The question here is which of 11 crystals of space group I-4m2 has a maximum zone-centre phonon frequency without LO shift of 275.6 cm⁻¹, within 10.0 cm⁻¹. The maximum zone-centre phonon frequency without LO shift is calculated for one candidate at a time with LDA in CP2K. From earlier calculations, the mean nearest-neighbour distance is available for every candidate. These values appear in the table that follows.

| candidate | mean nearest-neighbour distance (Å) |
|---|---|
| Ga3In2As5 | 2.48 |
| Si4GeSn | 2.39 |
| Al2InSb3 | 2.67 |
| SnBiSbTe4 | 3.05 |
| Ge4Sn | 2.49 |
| Ga2CuPSe2 | 2.35 |
| GeBi2Te4 | 2.99 |
| GaIn2Sb3 | 2.72 |
| Ga2GeTe4 | 2.78 |
| Si2Ge | 2.35 |
| Hg5TeSe4 | 2.66 |

Within crystals of space group I-4m2, earlier results show that the maximum zone-centre phonon frequency without LO shift is mostly lower where the mean nearest-neighbour distance is larger. This tendency guides the selection.

First, Hg5TeSe4 is calculated, giving a maximum zone-centre phonon frequency without LO shift of 173.9 cm⁻¹. With the value too low, Ga3In2As5 follows, having a smaller mean nearest-neighbour distance of 2.48 Å. It gives 268.3 cm⁻¹. Here the tolerance is met, and this crystal is the one that was looked for.